Volume per atom of MgS (rock salt) as a function of pressure

This section determines, by PBE calculations in Quantum ESPRESSO, the pressure that brings the volume per atom of MgS (rock salt) to 16.871 Å³ within 0.090 Å³. Runs can be performed at 0, 2.5, 5 and 10 GPa, and at no other setting.

At 0 GPa the calculation yields 17.849 Å³. The setting 5 GPa is chosen next, since the value so far is too high and pressure lowers the volume per atom. The calculation at 5 GPa gives 16.822 Å³.

The tolerance is met, and no further runs are needed. The search took two runs. By interpolation, the setting for exactly 16.871 Å³ is about 4.76 GPa.